Searching among crystals of space group P3m1 that contain nitrogen for a chosen minimum direct gap

The task is to find, among 11 crystals of space group P3m1 that contain nitrogen, a crystal with a minimum direct gap of 2.107 eV, within 0.100 eV. We calculate the minimum direct gap for one candidate after another, with WC in SIESTA 5.4.2. The crystal structures used here had been relaxed beforehand with r2SCAN. We already know the mean atomic mass of each crystal, and the table gives these values.

| candidate | mean atomic mass (u) |
|---|---|
| In2BN3 | 47.08 |
| YScAlN3 | 33.81 |
| GaAlN2 | 31.18 |
| Sc3Ga2InN6 | 39.43 |
| Y3Sc2InN6 | 46.29 |
| Al5BN6 | 19.15 |
| Al3GaB2N6 | 21.36 |
| ScInN2 | 46.95 |
| Sc2BN3 | 23.79 |
| ScAlInN3 | 38.13 |
| Sc5BN6 | 26.64 |

In earlier results for crystals of space group P3m1 that contain nitrogen, crystals whose mean atomic mass is higher mostly have a minimum direct gap that is smaller. This gives us a reasonable order in which to try the candidates.

The calculation for Al5BN6 comes first and gives 4.297 eV. The result is above the target. We therefore choose a candidate with a higher mean atomic mass, namely ScAlInN3 at 38.13 u, and obtain 2.152 eV. At 2.152 eV, ScAlInN3 is close enough to 2.107 eV, and the search is complete after two runs.